**Matching a required Young's modulus within crystals that contain rhodium**

I am looking for a crystal among 10 crystals that contain rhodium whose Young's modulus is 193.9 GPa, give or take 7.0 GPa. Each candidate is calculated separately with PET-OMAD-S in UPET 0.3.1.

From earlier calculations I already have the volume per atom of every candidate. They are listed here.

<table>
<tr><th>candidate</th><th>volume per atom (Å³)</th></tr>
<tr><td>Al3PtRh2 (Cmmm)</td><td>13.509</td></tr>
<tr><td>AlCuRh2 (P4/mmm)</td><td>12.746</td></tr>
<tr><td>ZnAlRh2 (P4/mmm)</td><td>13.079</td></tr>
<tr><td>RhSn2 (fluorite)</td><td>20.988</td></tr>
<tr><td>NbRhPb (half-Heusler)</td><td>19.987</td></tr>
<tr><td>Al4RhIr3 (Im-3m)</td><td>13.294</td></tr>
<tr><td>RhIr3 (Cu3Au type)</td><td>13.902</td></tr>
<tr><td>Ta2Rh (I4/mcm)</td><td>16.642</td></tr>
<tr><td>Pd3Rh (Cu3Au type)</td><td>14.269</td></tr>
<tr><td>NbRh (P4/mmm)</td><td>15.308</td></tr>
</table>

Earlier results for crystals that contain rhodium show that those with a larger volume per atom mostly have a lower Young's modulus. This relation guides the choice among the candidates. The first candidate is AlCuRh2, with a Young's modulus of 216.1 GPa. Above the target, so next comes ZnAlRh2, whose volume per atom is larger at 13.079 Å³. It gives 248.3 GPa. With ZnAlRh2 the result moved away from the target. So volume per atom alone does not settle it, and I continue. Since the result is above the target, I picked a crystal with a larger volume per atom: Pd3Rh, at 14.269 Å³. It gives 192.1 GPa. That matches the target of 193.9 GPa, and the search ends after three runs.